Electron affinity across films that contain tellurium: finding a match to the target

The search covers 16 films that contain tellurium, looking for an electron affinity of 1.7 eV within 0.1 eV, and each candidate is calculated individually with PBEsol in Quantum ESPRESSO. The crystal structures were relaxed beforehand with PBE.

From earlier calculations, the band gap of each candidate is already known:

```
candidate        crystal structure                     film  band gap (eV)
SrCaTeS(11-20)                 R3m                   11.0 Å          1.587
KNaTe(001)                    Pnma                    9.4 Å          1.808
Cd5Te3S2(110)                    –   12 Å, S at the surface          0.744
Cd3TeSeS(100)                 Imm2                    6.6 Å          1.167
HgTe(110)              zinc blende                    7.1 Å          0.680
Ge2TeS(010)                     Cm                   16.1 Å          0.826
In2TeC(11-20)                  R3m                    8.0 Å          0.623
Cd5Te4Se(11-20)                R3m                    9.2 Å          1.271
Cd5Te3Se2(110)                   –  12 Å, Se at the surface          0.919
AgInTe2(100)               P-42_1m                   14.7 Å          0.787
ZnCdTe2(11-20)                P3m1                    9.0 Å          1.668
SrCdGeTe4(100)                   –  13 Å, Te at the surface          0.578
MgHgTeSe(11-20)                R3m                   13.5 Å          0.945
CdTe(110)                        –  12 Å, Te at the surface          1.172
Cd3Te2Se(010)                 Imm2                    6.9 Å          1.426
ZnHg2Te3(010)                 Imm2                    6.9 Å          0.917
```

Earlier results for films that contain tellurium show that those with a larger band gap mostly have a smaller electron affinity, which helps guide the choice of the next candidate. The first candidate is Cd3Te2Se(010), and its electron affinity comes out at 4.0 eV. As the result lies above the target, the search continues with KNaTe(001), where the band gap is larger at 1.808 eV, and obtains 1.7 eV. That matches the target of 1.7 eV, and the search ends after two runs.